The uniaxial stress of Ti3NbSi8 (Pmm2) as a function of strain along [100] under uniaxial stress

For Ti3NbSi8 (Pmm2), we seek the strain along [100] under uniaxial stress that brings the uniaxial stress to 4.0 GPa, allowing a deviation of 0.4 GPa. The values come from UPET calculations with PET-OMat-S. Calculations are available at -2, -1, +1 and +2 % and at no other settings.

A first calculation is made at +1 % and returns 2.0 GPa.

The value so far is too low. Since more stretching needs more tensile stress, the next setting is +2 %, which gives 4.0 GPa. Here the result agrees with the target of 4.0 GPa to within the tolerance, and the search closes after two runs.